Finding a crystal with a wanted minimum direct gap among crystals that contain zirconium

In this example, the question is which of 11 crystals that contain zirconium has a minimum direct gap of 2.1 eV, within 0.1 eV. We calculate the minimum direct gap for one candidate at a time, using PBEsol in CP2K 2026.2.

Since the formation energy of each candidate was calculated earlier, we can list it right away:

```
candidate  structure  formation energy (eV/atom)
Zr2SiN4           Pm                       -1.22
ZrWO5             Pm                       -2.69
Ca2ZrHfO6       I4/m                       -3.41
Mg3Zr2O7      Cmc2_1                       -3.03
ZrTiGe2O6       Pmm2                       -2.30
K4ZrCO6         Imm2                       -2.03
Sr2ZrHfO6       I4/m                       -3.46
ZrSiO4      P2_12_12                       -2.93
SrCaZr2O6       Imm2                       -3.37
Zr3GeO8        P-4m2                       -2.92
ZrSnPb2O6      Fm-3m                       -1.96
```

For crystals that contain zirconium, earlier results show a common pattern: when the formation energy is higher, the minimum direct gap is mostly smaller. Let's use that to pick candidates.

The first candidate is Ca2ZrHfO6, and its minimum direct gap comes out as 3.9 eV.

That is too high, so next is a crystal with a higher formation energy: ZrTiGe2O6, at -2.30 eV/atom. It gives 2.1 eV.

This crystal matches the target, which ends the search after two runs.